### Finding the biaxial strain in the (110) plane that gives Na2MnCoAs2 (P-4m2) a target density

At which biaxial strain in the (110) plane does the density of Na2MnCoAs2 (P-4m2) reach 4.724 g/cm³, within 0.010 g/cm³? Calculations with MACE-MPA-0 in MACE answer this. Calculations are available only at the following settings: -1.6, -0.8, 0, +0.8 and +1.6 %.

At 0 %, the result is 4.613 g/cm³. So far the result is too low. It is known that stretching a crystal usually lowers its density. The search therefore continues with -0.8 % and obtains 4.670 g/cm³. The linear estimate from the last two runs is about -1.56 %. We take -1.6 %, the nearest setting available, and obtain 4.728 g/cm³. The result is close enough to the target of 4.724 g/cm³, and the search stops here.